Setting the minimum direct gap of ZrGeO4 (P2_1/m) by adjusting the strain along [010] under uniaxial stress

This page records a search for the strain along [010] under uniaxial stress at which the minimum direct gap of ZrGeO4 (P2_1/m) comes to 3.824 eV, with a tolerance of 0.008 eV. All runs use PBE in VASP 6.6.1. We can run calculations at -2, -1, 0, +1 and +2 % and at no other settings.

A first calculation at 0 % yields 3.886 eV.

Too high, then, and with one run there is no telling which direction helps. A run at -1 % follows and yields 3.827 eV. This meets the target of 3.824 eV within the tolerance, so no further runs are needed.